### Status of the search among crystals of space group R-3m for a wanted electronic permittivity

This search covers 10 crystals of space group R-3m. The target is an electronic permittivity of 5.4, with a tolerance of 0.1, and I calculate the candidates singly with PBE in VASP. Before choosing, I collected the minimum direct gap of each candidate from earlier calculations, as shown in the following table.

| candidate | minimum direct gap (eV) |
|---|---|
| KYO2 | 4.12 |
| B6Sb | 2.31 |
| Sr2NCl | 1.94 |
| SrMgS2 | 3.01 |
| LiBiO2 | 1.44 |
| NaSbF4 | 3.70 |
| LaCuO2 | 2.55 |
| Cs2Al2SO3 | 3.53 |
| Na2Sn2O3 | 1.55 |
| Na2BrCl | 4.17 |

To choose the next candidate, I relied on earlier results for crystals of space group R-3m: in these, a larger minimum direct gap mostly comes with a lower electronic permittivity.

1. Starting with Sr2NCl, I get 4.7 for the electronic permittivity.
2. The value is too low. So the next pick is Na2Sn2O3, whose minimum direct gap is smaller, at 1.55 eV. It gives 5.4.

With this result, I have found the crystal I was looking for, after two runs.